A crystal with the wanted electron affinity among films with (110) faces

I looked for an electron affinity of 5.185 eV, within 0.100 eV, among 14 films with (110) faces. Each candidate was calculated in turn, using PBEsol in GPAW 26.7.0.

Below is what earlier calculations give for the mean nearest-neighbour distance of each candidate.

| candidate | crystal structure | film | mean nearest-neighbour distance (Å) |
|---|---|---|---|
| InP(110) | zinc blende | 16.6 Å | 2.5278 |
| ScPdSb(110) | half-Heusler | 4.4 Å | 2.5770 |
| ZnS(110) | zinc blende | 17.1 Å | 2.2932 |
| BaTe(110) | rock salt | 4.9 Å | 3.2851 |
| CdTe(110) | zinc blende | 9.3 Å | 2.7581 |
| InAs(110) | zinc blende | 6.4 Å | 2.6267 |
| ZnO(110) | rock salt | 6.0 Å | 2.0034 |
| Rb2Se3(110) | Cmc2_1 | 6.2 Å | 2.7670 |
| InCuTe2(110) | I-42d | 6.6 Å | 2.5693 |
| TiSnS4(110) | Imma | 12.5 Å | 2.3957 |
| ZrGeTe4(110) | Cmc2_1 | 3.8 Å | 2.6824 |
| CsLi2Cl3(110) | Cmcm | 21.9 Å | 2.5116 |
| BP(110) | zinc blende | 19.2 Å | 1.9418 |
| SnSiO4(110) | C222_1 | 5.1 Å | 1.7138 |

Earlier results help here. For films with (110) faces, those with a larger mean nearest-neighbour distance mostly show a smaller electron affinity. So the mean nearest-neighbour distance guides the search. First up was ZrGeTe4(110). The result was 3.978 eV. The value was too low, so the next candidate needed a smaller mean nearest-neighbour distance. ZnS(110) has 2.2932 Å. Its result was 3.776 eV. The rule of thumb failed for ZnS(110). Its result moved away from the target, so mean nearest-neighbour distance doesn't decide everything. The search went on. To bring the result up, we pick a crystal with a smaller mean nearest-neighbour distance, namely BP(110) at 1.9418 Å. The calculation gives 5.206 eV. This one fits, so I stopped here.